### Finding the biaxial strain in the (001) plane that gives ZnTe (zinc blende) a chosen density

Our task is to find the biaxial strain in the (001) plane at which ZnTe (zinc blende) has a density of 5.835 g/cm³, within 0.007 g/cm³. Calculations with bond-order, run in LAMMPS, will answer it. We can carry out runs at 0, +0.8, +1.6 and +2.4 % and at no other settings.

Our first calculation is made at 0 %. It gives 5.850 g/cm³.

So far the value is too high. Physics gives a clear hint here: stretching a crystal usually lowers its density. Following that hint, we move to +0.8 % and obtain 5.815 g/cm³. Linear interpolation between 0 % and +0.8 % suggests the target of 5.835 g/cm³ would be reached at about +0.34 %, but that is not one of the available settings. Neither 0 % nor +0.8 % lands within the tolerance. The closer one is 0 %, which gives 5.850 g/cm³.